### Finding the biaxial strain in the (110) plane that gives SrCu2O2 (I4_1/amd) a chosen minimum direct gap

Which biaxial strain in the (110) plane gives SrCu2O2 (I4_1/amd) a minimum direct gap of 3.322 eV, within 0.009 eV? This is found by calculation, with GLLB-SC in GPAW. Geometries come from an earlier relaxation with HSE06. Runs are possible only at 0, +0.5, +1 and +1.5 %.

At +1.5 %, the first calculation gives 3.253 eV. +0.5 % comes next and gives 3.340 eV. The opening run, made at the end of the range, came out too low, which left only one direction to search. With the target between the results at +0.5 % and +1.5 %, the run at +1 % comes next and gives 3.296 eV. The search ends without a match. +0.5 % and +1 % are neighbours among the available settings, and their results bracket 3.322 eV, yet both fall outside the tolerance. The closer one is +0.5 %, with 3.340 eV. Linear interpolation puts the target at about +0.70 %.